## A crystal with a set mean nearest-neighbour distance, sought among crystals that contain tin

A search is made among 12 crystals that contain tin for a mean nearest-neighbour distance of 2.5844 Å, within 0.0300 Å. One candidate at a time is calculated, with HISS in the unnamed plane-wave code. Known in advance for all candidates is the mean atomic mass, given in the following table.

| candidate | structure | mean atomic mass (u) |
|---|---|---|
| ZnCuAgSnS4 | I-4 | 60.5 |
| VSnO4 | Pmn2_1 | 38.9 |
| Ni4AgSn2Sb | I4/mmm | 87.7 |
| PdSnBr6 | R-3 | 88.1 |
| Cu4AuSn | C2 | 95.0 |
| In2Au2SnSb | P-4m2 | 144.0 |
| HfSnO4 | Cmmm | 60.2 |
| V12AlSn3 | Fm-3 | 62.2 |
| Co2Cu2AgAuSn2 | Pmmm | 98.4 |
| SiGeSn2O8 | I-4m2 | 38.8 |
| La4SnPb3O4 | I4mm | 113.3 |
| Zn2SiSnO6 | R3 | 37.4 |

Earlier results for crystals that contain tin show that those with a higher mean atomic mass mostly have a larger mean nearest-neighbour distance. This was used to guide the choice. A first calculation, for VSnO4, gives 1.9133 Å. Too low. Next comes Co2Cu2AgAuSn2, whose mean atomic mass is higher (98.4 u). Result: 2.6226 Å. The last two results, joined by a straight line, point to a mean atomic mass of about 95.2 u. Nearest among those left is Cu4AuSn (95.0 u), which gives 2.6416 Å. The result for Cu4AuSn moved away from the target, against the rule of thumb. So the mean atomic mass is not all that counts. The search continues. To bring the result down, PdSnBr6 is calculated next, with a lower mean atomic mass of 88.1 u. It gives 2.5793 Å. With this, a crystal matching the target of 2.5844 Å is identified. The search ends here.